Matching a target formation energy among crystals that contain tungsten

The aim is to find, among 10 crystals that contain tungsten, one whose formation energy is −1.489 eV/atom within 0.090 eV/atom. Candidates are done one at a time, with r2SCAN in VASP 6.6.1.

Earlier calculations give the mean nearest-neighbour distance for each candidate. They are listed below.

| candidate | structure | mean nearest-neighbour distance (Å) |
|---|---|---|
| TiRu5W4 | P4/mmm | 2.69 |
| TaNbW4 | Cmmm | 2.74 |
| HfTiW2O8 | Pmmm | 2.00 |
| W2MoN3 | Amm2 | 2.18 |
| W3Si | P4_2/nbc | 2.52 |
| WMoO6 | P4mm | 1.80 |
| TaW | Cmme | 2.74 |
| NbAl5AgW2 | Fmm2 | 2.62 |
| W3MoO12 | Amm2 | 1.82 |
| MgCdWGeO6 | R3 | 1.95 |

Among crystals that contain tungsten, those with a larger mean nearest-neighbour distance mostly have a higher formation energy. Earlier results show this. The search uses it. The first calculation, for HfTiW2O8, gives −2.678 eV/atom. The value is too low. So the next pick is W3Si, whose mean nearest-neighbour distance is larger, at 2.52 Å. It gives −0.044 eV/atom. By a straight line through the last two results, the target lies near a mean nearest-neighbour distance of 2.23 Å. W2MoN3 comes closest among the rest (2.18 Å) and gives −0.267 eV/atom. After three runs, the search stops here. The wanted crystal should have a mean nearest-neighbour distance from 2.00 Å to 2.18 Å. This follows from the results so far and the search rule. No remaining candidate lies in that window. The closest result was for HfTiW2O8, with −2.678 eV/atom.